### Which pressure gives Cu3Pt (Cu3Au type) the volume per atom we want

You want to know what pressure brings the volume per atom of Cu3Pt (Cu3Au type) to 11.929 Å³, give or take 0.020 Å³. I find out with PBEsol in Quantum ESPRESSO 7.5. The available runs cover 0, 2.5, 5 and 7.5 GPa, with nothing in between.

My first run is at 0 GPa. It gives 12.297 Å³. So far the value comes out too high. I choose 5 GPa next because pressure lowers the volume per atom, and it gives 12.020 Å³. A straight line through the last two results points to about 6.6 GPa. I run 7.5 GPa, the closest setting available, and it gives 11.916 Å³. It falls within the tolerance, which ends the search after three runs.